Biaxial strain in the (001) plane and the band gap of SiGe2SnO8 (C2/m)

We seek the biaxial strain in the (001) plane that brings the band gap of SiGe2SnO8 (C2/m) to 2.626 eV, within 0.020 eV, using r2SCAN calculations in GPAW 26.7.0. Only the settings -1, -0.5, 0, +0.5 and +1 % are available for calculation.

Starting at 0 %: 2.668 eV. The result exceeds the target. To find the direction, a second run is made at -1 %, giving 2.857 eV. Going the other way, to +1 %: 2.489 eV. Between 0 % and +1 % the result crosses the target. Run at +0.5 %: 2.578 eV. No setting meets the target. The neighbouring settings 0 % and +0.5 % give results on either side of 2.626 eV, but neither lies within the tolerance. The closer is 0 %, with 2.668 eV. Linear interpolation between the two results reaches the target at about +0.23 %.

Table of runs, in the order performed:

| strain (%) | band gap (eV) |
|---|---|
| 0 | 2.668 |
| -1 | 2.857 |
| 1 | 2.489 |
| 0.5 | 2.578 |